**Which of the crystals of space group P4/mmm has the wanted elastic constant C44**

The target is an elastic constant C44 of 99.85 GPa, with a tolerance of 2.00 GPa. The candidates are 12 crystals of space group P4/mmm. The elastic constant C44 comes from PBE calculations in the unnamed plane-wave code, one crystal at a time. Below is the volume per atom for every candidate. These values were calculated earlier.

```
candidate,volume per atom (Å³)
Ca3PbF8,14.93
Li2MgSb,19.71
LiGe2BiO6,10.93
LaTi2AgO6,11.97
CrWO6,13.05
Eu2TeS,30.37
Li2MgBi,21.28
Ca2TaAlO6,11.85
W2SiC,13.21
MgZnSe2,20.16
ZnSnPF,19.58
Mg6Zn2PN,19.64
```

Among crystals of space group P4/mmm, those with a larger volume per atom mostly have a lower elastic constant C44. The search uses this as a guide.

1. Starting with Li2MgSb gives 24.52 GPa.
2. This is too low. A crystal with a smaller volume per atom is next: LiGe2BiO6, with 10.93 Å³. It gives 99.47 GPa.

The crystal meets the target. No further candidates are needed.